At which pressure does the density of Mg2SeS (P3m1) reach 2.86 g/cm³, within 0.01 g/cm³? This is answered by calculations with PBEsol in SIESTA. The setting can take only the values 0, 1, 2 and 4 GPa, and each run uses one of these.

We begin at 2 GPa, which yields 2.77 g/cm³. The value so far is too low. Since pressure raises the density, the next setting is 4 GPa, which gives 2.86 g/cm³. The target is reached within the tolerance after two runs, and the search ends here.